Here the aim is to adjust the pressure until the mean nearest-neighbour distance of LiF (rock salt) comes within 0.01 Å of 2.00 Å. Each run is a calculation with WC in GPAW 26.7.0. The calculations can be carried out only at the following settings: 0, 3, 6 and 12 GPa.

We begin at 0 GPa and obtain 2.02 Å. The value so far is too high. We know that pressure usually brings the atoms closer together, so the next setting to try is 6 GPa. It gives 1.97 Å. A straight line through the last two results reaches the target at about 2.4 GPa. The nearest available setting is 3 GPa, which gives 2.00 Å. Since this value is close enough to the target of 2.00 Å, the search is complete. It took three runs.